Calculations with TPSS in VASP were used to determine at which biaxial strain in its plane the electron affinity of InSe (single layer) comes to 4.487 eV, within 0.020 eV. Runs are available at -1.5, -0.75, 0, +0.75 and +1.5 % and at no other settings, which means the setting in question can only be one of these.

The search begins at 0 %, where the result is 4.401 eV. As the result is too low and the direction of change is not yet known, the next run is placed at +0.75 %, which yields 4.487 eV. After two runs, the setting +0.75 % gives 4.487 eV and thus meets the target of 4.487 eV.